The question is at what strain along [010] under uniaxial stress the mean nearest-neighbour distance of Ga5InAs2N4 (Cm) equals 2.0515 Å, give or take 0.0006 Å. Each run is a PBEsol calculation in VASP. Only a fixed set of settings can be run here: -3, -1.5, 0, +1.5 and +3 %.

We start at 0 % and get 2.0545 Å. We are too high at the moment. Since stretching a crystal usually moves its atoms apart, -3 % is the sensible next step. It comes out at 2.0489 Å.

Going by a straight line through the last two results, the target should be near -1.6 %. At -1.5 %, the nearest setting, we get 2.0515 Å. So the setting is -1.5 %, giving 2.0515 Å against a target of 2.0515 Å. In total the search took three runs.